The question here is which share of Si replaced by Pb brings the density of Si3GeSnC3 (Pmm2) to 6.47 g/cm³, with a tolerance of 0.20 g/cm³. The runs were done with r2SCAN in VASP 6.6.1. Runs are possible only at the following settings: 0, 33.3, 66.7 and 100 %.

The search begins with a run at 100 %, which gives 8.50 g/cm³. Since the first run already used a setting at the edge of the range and gave too high a value, only one direction is left. The run with 66.7 % gives 7.61 g/cm³. A straight line through the two latest results hits the target at about 24 %. The closest setting is 33.3 %, with a result of 6.37 g/cm³. This result is close enough to 6.47 g/cm³, so we stop here.